**Picking one of the crystals that contain tellurium by its minimum direct gap**

Among 13 crystals that contain tellurium, we look for a minimum direct gap of 1.235 eV. Anything within 0.100 eV will do. The minimum direct gap comes from G0W0@PBE calculations in ABINIT, done for one candidate after another. Before these calculations, each structure was relaxed with r2SCAN. We already know the mean atomic mass for every candidate. Here it is:

| candidate | structure | mean atomic mass (u) |
|---|---|---|
| HgTe | P3_221 | 164 |
| CsAu3Te2 | P-3m1 | 163 |
| CdTe | zinc blende | 120 |
| K2Te | antifluorite | 69 |
| Rb2Te | antifluorite | 100 |
| MgTe | wurtzite | 76 |
| ZnTe | zinc blende | 96 |
| MgPbTeSe | P3m1 | 110 |
| MgSnTeSe | P3m1 | 87 |
| Sn2TeS3 | C2 | 77 |
| HgTe | P3_121 | 164 |
| Li2Te | antifluorite | 47 |
| HfSnTe2Se2 | C2 | 118 |

Here a rule from crystals that contain tellurium helps. As the mean atomic mass goes up, the minimum direct gap mostly goes down in these crystals. We choose accordingly.

We begin with Sn2TeS3. Its calculated minimum direct gap is 2.493 eV. Too high, so the next pick has a higher mean atomic mass. That is CdTe, at 120 u, and it comes out at 1.345 eV. Since the value exceeds the target, the next candidate should have a higher mean atomic mass. This is CsAu3Te2, at 163 u, which yields 2.983 eV. This is a setback. CsAu3Te2 took us away from the target, against the rule of thumb. The mean atomic mass alone does not decide the result. We go on. Since the value exceeds the target, the next candidate should have a higher mean atomic mass. This is HgTe (P3_221), at 164 u, which yields 1.210 eV. That is our crystal. In total we made four runs.